## The band gap of crystals of space group R3: a screening

Which of 10 crystals of space group R3 has a band gap of 4.58 eV, within 0.10 eV? We calculate the band gap with PBE in Quantum ESPRESSO, one candidate at a time. A relaxation with PBEsol precedes these calculations and supplies the structures.

For every candidate, we already know the mean atomic mass, listed here:

| candidate | mean atomic mass (u) |
|---|---|
| Al2Ga5BiO12 | 40 |
| Co3NiSi3Ge | 49 |
| ScAl2Ga5O12 | 32 |
| Ni3PtSi4 | 60 |
| YAl2Ga5O12 | 34 |
| MnCoSn2O6 | 45 |
| LiTaNbAgO6 | 48 |
| Mn2FeCuO6 | 33 |
| LaAl2Ga5O12 | 37 |
| YScAl2O6 | 28 |

To choose among the candidates, the search uses what earlier results show for crystals of space group R3, namely that a higher mean atomic mass mostly comes with a smaller band gap.

1. The first candidate, Al2Ga5BiO12, gives 2.17 eV.
2. A lower mean atomic mass should raise the value, so we try YScAl2O6 (28 u) and find 4.55 eV.

So the search ends here, with the crystal it looks for.